# Which pressure gives the volume per atom we want for ZrRu (CsCl type)

For ZrRu (CsCl type) we search for the pressure that gives a volume per atom of 16.58 Å³ within 0.03 Å³. Each run is a PBEsol calculation in VASP. Runs are possible only at 0, 2, 4 and 8 GPa.

Starting point: 8 GPa, which gives 16.27 Å³. The value so far is too low. Since pressure lowers the volume per atom, the next setting to try is 2 GPa, which gives 16.72 Å³. Fitting a straight line to the last two runs gives an estimate of about 3.9 GPa. We take 4 GPa, as close as we can get, and obtain 16.56 Å³. The result lies within the tolerance, and we stop the search at this point.